Finding the pressure at which SrTi2PbO6 (P4/mmm) reaches a target volume per atom

We look for the pressure that brings the volume per atom of SrTi2PbO6 (P4/mmm) to 11.648 Å³ (tolerance 0.050 Å³), using r2SCAN in VASP. Runs are possible only at 0, 5, 10 and 20 GPa.

A run at 0 GPa opens the search with 12.112 Å³.

The current result is too high. It is known that pressure lowers the volume per atom. This points to 10 GPa, which gives 11.551 Å³.

The runs at 0 GPa and 10 GPa enclose the target. Between them lies 5 GPa, which gives 11.814 Å³.

The search ends without a match. The target of 11.648 Å³ lies between the results for 5 GPa and 10 GPa, two neighbouring settings, yet both miss by more than the tolerance. 10 GPa comes closest and gives 11.551 Å³. Linear interpolation puts the target at about 8.2 GPa.